Which of these 15 films with (100) faces comes to a minimum direct gap of 5.81 eV, within 0.10 eV? Each is calculated in turn with PBEsol using VASP 6.6.1.

Previous calculations supply the following values of mean nearest-neighbour distance:

```
candidate         crystal structure    film  mean nearest-neighbour distance (Å)
Zn3TeSeS(100)                  Imm2   6.1 Å                               2.3814
Al2Ga3As2P3(100)               Imm2   5.9 Å                               2.3693
LiSnSb(100)                  Cmc2_1   8.5 Å                               2.8459
GaIn2As3(100)                  Imm2   6.3 Å                               2.5168
CdPb3Te4(100)                  C2/m   7.3 Å                               3.0083
Al4GaP5(100)                    I-4  17.3 Å                               2.3346
In3As2N(100)                   Imm2   4.0 Å                               2.2485
Sr4As2O(100)                 I4/mmm   9.6 Å                               2.7160
Mg2SeS(100)                    Pmmn   5.6 Å                               2.5565
Zn2HgTe2Se(100)                Imm2   4.3 Å                               2.5091
BeO(100)                   P4_2/mnm  11.5 Å                               1.5834
MgTaNbO6(100)               P-42_1m   4.7 Å                               1.8752
Al2Ga3Sb4P(100)                Imm2   4.2 Å                               2.5276
GeSnO4(100)                  Pmn2_1   6.1 Å                               1.8476
SrCaTi2O6(100)                I-42m   5.4 Å                               1.9463
```

Earlier results for films with (100) faces show that those with a larger mean nearest-neighbour distance mostly have a smaller minimum direct gap. This guides the choice among the candidates. Starting with Al2Ga3Sb4P(100), we obtain a minimum direct gap of 0.53 eV. The result is below the target. We turn to GeSnO4(100), whose mean nearest-neighbour distance is smaller at 1.8476 Å, and obtain 1.33 eV. To raise the result, we choose BeO(100), whose mean nearest-neighbour distance of 1.5834 Å is smaller. The calculation gives 5.88 eV. With a value this close to the target of 5.81 eV, this crystal is the answer, found after three runs.